Which of 12 point defects in crystals that contain sulfur has a change in volume per atom of −0.851 %, within 0.200 %? The candidates were calculated one at a time with rev-vdW-DF2 in CP2K 2026.2 to answer this. For each candidate, the distance to the site's neighbours is already known from previous calculations and is shown below.

| candidate | crystal structure | defect | mean distance to neighbours (Å) |
|---|---|---|---|
| CdHgS2 | Cm | 25% Bi | 2.80 |
| TaMoSe2S2 | R3m | Cl-doped, cell of 24 atoms | 2.51 |
| BiSI | Pnma | Pb-doped, cell of 24 atoms | 2.89 |
| Sn3Se4S2 | Cm | Sb-doped, cell of 27 atoms | 3.00 |
| WMoS4 | P-6m2 | 25% Sc, −0.5% biaxial strain in the (0001) plane | 2.46 |
| HfSnTe2S2 | Imma | Bi-doped, cell of 24 atoms | 2.84 |
| Cd5HgSe5S | R3 | Li-doped, cell of 24 atoms | 2.53 |
| Mo4Se7S | R3m | N-doped, cell of 24 atoms | 2.00 |
| MoS2 | P6_3/mmc | Pd-doped, cell of 54 atoms | 2.48 |
| ZrHfS4 | P2/m | As-doped, +2% biaxial strain in the (100) plane, cell of 24 atoms | 2.69 |
| Pb3TeSeS | P3m1 | Bi-doped, cell of 24 atoms | 3.24 |
| ZrHfSnS6 | P3m1 | Bi-doped, cell of 36 atoms | 3.03 |

Since earlier results for point defects in crystals that contain sulfur mostly pair a larger distance to the site's neighbours with a larger change in volume per atom, candidates were chosen with this in mind. CdHgS2 with 25% Bi is taken first, and its change in volume per atom comes to 1.791 %. The value is too high, which points to a crystal with a smaller distance to the site's neighbours, and Li-doped Cd5HgSe5S, whose distance to the site's neighbours is 2.53 Å, yields −2.051 %. A linear estimate based on the last two results suggests a distance to the site's neighbours of about 2.61 Å. The nearest remaining candidate is As-doped ZrHfS4, at 2.69 Å, with a result of −0.880 %. This is the crystal that was sought, and the search ends here.